Adjustment of share of Hf replaced by Zr to reach a target lattice parameter b in HfO2 (Pca2_1)

The question considered here is the share of Hf replaced by Zr at which HfO2 (Pca2_1) attains a lattice parameter b of 5.0519 Å, with a tolerance of 0.0030 Å. Calculations with PBEsol, carried out in SIESTA, are used to answer it. Calculations are available only at 0, 25, 50, 75 and 100 %.

Initially, a run is made at 25 %. It returns 5.0275 Å. Since the result falls short of the target and the direction of the dependence is not yet known, a further run follows at 50 %. The result there is 5.0406 Å. A linear estimate from the last two runs places the target at about 72 %. The run is made at 75 %, the nearest available setting, and gives 5.0529 Å. This lies within the tolerance, and no further runs are required.